# Search over strain along [111] under uniaxial stress for a target maximum zone-centre phonon frequency without LO shift in BaSnO3 (cubic perovskite)

Calculations with PBEsol in VASP 6.6.1 serve to locate the strain along [111] under uniaxial stress at which BaSnO3 (cubic perovskite) reaches a maximum zone-centre phonon frequency without LO shift of 603.98 cm⁻¹, within 0.40 cm⁻¹. The available settings were limited to -1, -0.5, 0, +0.5 and +1 %.

Starting at +0.5 %, the calculation gives 603.18 cm⁻¹. This is too low, and one run does not show which way to go, so a second run is made at 0 %. It gives 605.19 cm⁻¹. The search ends without a match. Settings 0 % and +0.5 % are neighbours and their results bracket 603.98 cm⁻¹, yet both fall outside the tolerance. Of the two, +0.5 % comes closest at 603.18 cm⁻¹. Linear interpolation puts the target at about +0.30 %.